**The pressure needed for a chosen lattice parameter a in Ni3Cu3Sn2 (R3m)**

Target: a lattice parameter a of 4.227 Å for Ni3Cu3Sn2 (R3m), with a tolerance of 0.003 Å. We vary the pressure and calculate each case with MACE-MPA-0 in MACE 0.3.16. The settings we can actually compute are 0, 1.5, 3, 4.5 and 6 GPa, and no others.

Run one, at 0 GPa: 4.256 Å. The current value is too high, and pressure usually shortens the lattice parameters. So the next run uses 1.5 GPa. The result is 4.240 Å. The linear estimate from the last two runs is about 2.7 GPa. The nearest setting we can use is 3 GPa: 4.226 Å. That is within the tolerance, so the search stops here.